Of 11 crystals that contain oxygen, one was sought with an effective electron mass of 0.659 mₑ, within 0.020 mₑ. The effective electron mass was calculated candidate by candidate, using revTPSS in VASP 6.6.1. Earlier calculations had given the minimum direct gap for every candidate. These values are listed below.

```
candidate                  minimum direct gap (eV)
SrTiO3 (cubic perovskite)                     2.25
BaAl2SnO6 (I-42m)                             0.75
Sr2NbBiO6 (I4/m)                              1.97
ZrGe2SnO6 (R3m)                               2.76
Sr2LaNbO6 (I4/m)                              3.20
HfSiSn2O8 (Cmmm)                              2.16
BaSn2PbO6 (Amm2)                              1.68
As2O3 (P-3m1)                                 1.56
Rb2CdSe2O6 (R-3m)                             4.15
HfSnPb2O6 (P4/mmm)                            2.50
K2CdSe2O6 (R-3m)                              4.22
```

For crystals that contain oxygen, earlier results showed minimum direct gap and effective electron mass rising together: where the minimum direct gap was larger, the effective electron mass was mostly larger as well. The candidates were chosen accordingly.

First candidate: Sr2NbBiO6. Its effective electron mass came out as 0.595 mₑ. Since the value was too low, the next candidate needed a larger minimum direct gap. HfSiSn2O8, at 2.16 eV, was run and gave 0.278 mₑ. The result for HfSiSn2O8 moved away from the target, against the rule of thumb, so the minimum direct gap was not all that counted. The search went on. Since the value was too low, the next candidate needed a larger minimum direct gap. K2CdSe2O6, at 4.22 eV, was run and gave 0.654 mₑ. The value fell within the tolerance, so the search ended with this crystal.